It is to be determined at which biaxial strain in the (001) plane the in-plane stress of Sc3Al2InN6 (Cm) reaches −8.10 GPa, within 0.80 GPa. This is answered by calculations with PBEsol in the unnamed plane-wave code. Only the settings -1.5, -0.75, +0.75 and +1.5 % are available for runs.

The first run is made at +0.75 % and gives 3.70 GPa. The value obtained so far is too high. Since more stretching needs more tensile stress, the next run is made with −0.75 %, which gives −3.92 GPa. A linear estimate places the target at about −1.57 %. Since −1.5 % is the nearest setting available, the next run is made there, with a result of −8.07 GPa. With this result inside the tolerance, the search is complete after three runs.